The question is at which biaxial strain in the (110) plane the band gap of Ti2SnPbO6 (P4mm) reaches 1.904 eV, within 0.006 eV. I approached it with HSEsol calculations in VASP. The crystal structures had been relaxed with r2SCAN before these calculations. Runs are possible at -1.5, -0.75, 0, +0.75 and +1.5 % and at no other settings.

At 0 %, the calculation gives 1.921 eV. That is too high, and a single run does not show which way to go, so the next run was at +0.75 %. It gave 1.955 eV. That moved away from the target. Going in the opposite direction, to -0.75 %, gave 1.893 eV. This concludes the search without success. The results for -0.75 % and 0 % lie on either side of the target of 1.904 eV, and no setting exists between them, but both miss the tolerance. Closest is -0.75 %, which gives 1.893 eV. Linear interpolation puts the target at approximately -0.46 %.